Search over biaxial strain in the (001) plane for a target band gap in AlGa2As3 (Imm2)

Using GPAW 26.7.0 with revPBE, we locate the biaxial strain in the (001) plane at which AlGa2As3 (Imm2) reaches a band gap of 0.78 eV to within 0.02 eV. The geometries stem from an earlier relaxation at the PBEsol level. The available settings are limited to -2, -1, 0, +1 and +2 %.

The first run, at 0 %, gives 1.07 eV. Since one run alone does not reveal the direction and the value is too high, we try +1 % next and obtain 0.93 eV. A linear estimate from the last two runs places the target near +2.1 %. We run the closest available setting, +2 %, and obtain 0.78 eV. The result meets the target of 0.78 eV within the tolerance, so the search stops after three runs.